We look for the biaxial strain in the (10-10) plane that gives NbMoSeS3 (P3m1) a strain normal to the plane of -0.62 %, within 0.08 %, using rev-vdW-DF2 calculations in VASP. The available runs cover -2.4, -1.2, +1.2 and +2.4 % and nothing in between.

At -2.4 %, the first calculation yields 0.86 %. It is known that a crystal that is stretched in a plane usually gets thinner across it. With the current value too high, the search moves to +1.2 % and obtains -0.43 %. The result is closer, but not yet at the target, so we continue to +2.4 % and get -0.84 %. None of the settings works. The target of -0.62 % lies between the values from +1.2 % and +2.4 %, adjacent settings that both fall outside the tolerance. Of these, +1.2 % is closer, with -0.43 %. Interpolating linearly, the target corresponds to about +1.8 %.